## Matching a required minimum direct gap within a set of crystals of space group I-4m2

Which of 11 crystals of space group I-4m2 reaches a minimum direct gap of 3.14 eV within 0.09 eV? I address this with r2SCAN calculations in VASP 6.6.1, one candidate after another.

The mean nearest-neighbour distance of each candidate is known from earlier calculations and is listed in the table below.

| candidate | mean nearest-neighbour distance (Å) |
|---|---|
| Cd5Se2S3 | 2.58 |
| LiLaV2O7 | 1.91 |
| ZrBN2Cl | 1.79 |
| LiLaTa2O7 | 2.02 |
| Ga2BAsP2 | 2.23 |
| AlGa2AsP2 | 2.39 |
| LiLaNb2O7 | 2.01 |
| Be2Cd3Se4S | 2.44 |
| MgCd2Te3 | 2.82 |
| Sc3Si2N3O4 | 1.91 |
| In3As2P | 2.61 |

I guide the selection by a trend seen in earlier results for crystals of space group I-4m2: a larger mean nearest-neighbour distance mostly comes with a smaller minimum direct gap.

The first candidate is Be2Cd3Se4S, for which I obtain 1.50 eV. The value lies below the target, so I select ZrBN2Cl, with a smaller mean nearest-neighbour distance of 1.79 Å. I find 3.20 eV. This crystal is the one sought, as its value is close enough to 3.14 eV to meet the tolerance.